## Which biaxial strain in the (001) plane gives GaIn3N4 (C2/m) the required band gap

The task is to find the biaxial strain in the (001) plane at which the band gap of GaIn3N4 (C2/m) reaches 0.31 eV, within 0.01 eV. PBEsol calculations in VASP provide the answer. The available runs cover -1.6, -0.8, 0 and +0.8 % and no settings in between.

The search begins at 0 %, which gives 0.29 eV. The value falls short of the target. A single run gives no direction, so we try -1.6 % next and get 0.39 eV.

The results at -1.6 % and 0 % fall on either side of the target, so we run -0.8 % in between and obtain 0.34 eV. No setting meets the tolerance. The target of 0.31 eV lies between the results for the neighbouring settings -0.8 % and 0 %, but neither result comes close enough. The nearer one is 0 %, with 0.29 eV, and a straight line between the two results reaches the target at about -0.32 %.